We look for a crystal with an effective hole mass of 0.534 mₑ, give or take 0.050 mₑ, among 9 crystals of space group Amm2 that contain oxygen. The effective hole mass is computed for one candidate after another, with LDA in SIESTA 5.4.2. From earlier calculations, the band gap is already known for every candidate:

| candidate | band gap (eV) |
|---|---|
| Zr3GeO8 | 2.39 |
| BaZr2PbO6 | 3.34 |
| MgZr4ZnO10 | 4.18 |
| MgZn2CdO4 | 0.78 |
| TaNbSbAsO10 | 2.43 |
| BaSrZr2O6 | 3.16 |
| SrCaTi2O6 | 1.94 |
| Zn3CdO4 | 0.45 |
| Mg3CdO4 | 1.74 |

Earlier results for crystals of space group Amm2 that contain oxygen show that those with a larger band gap mostly have a larger effective hole mass, which helps choose where to look next.

1. First up is Mg3CdO4, with an effective hole mass of 1.177 mₑ.
2. The value lies above the target, and MgZn2CdO4, whose band gap of 0.78 eV is smaller, is tried next. The result is 0.533 mₑ.

With that, the crystal we were after is found, after two runs.